**Among crystals that contain indium, one crystal with the wanted mean nearest-neighbour distance**

Calculations with r2SCAN in the unnamed plane-wave code are made for one candidate after another, to find which of 11 crystals that contain indium has a mean nearest-neighbour distance of 2.61 Å within 0.03 Å. Known values of the mean atomic mass for the candidates are as follows.

| candidate | mean atomic mass (u) |
|---|---|
| GaInCdO4 (Imma) | 51.6 |
| Ba2MgInSi2 (Pmm2) | 78.3 |
| InCl (Cmcm) | 75.1 |
| GaInSbN (R3m) | 80.1 |
| GaInCu2Te4 (I-4) | 102.8 |
| InN (WC type) | 64.4 |
| YIn4N5 (C2/m) | 61.8 |
| AlGaIn2P4 (R3m) | 56.3 |
| Li2ScInO4 (I-4m2) | 29.7 |
| In2NiCu (C2/m) | 88.0 |
| Ba2Al3InO8 (P3) | 42.7 |

Earlier results for crystals that contain indium show that those with a higher mean atomic mass mostly have a larger mean nearest-neighbour distance. This guides the choice of candidates. The calculation for Ba2Al3InO8, the first candidate, gives a mean nearest-neighbour distance of 1.92 Å. Since the result is too low, In2NiCu is chosen next for its higher mean atomic mass of 88.0 u. The result is 2.60 Å. The crystal therefore meets the requirement, and the search stops after two runs.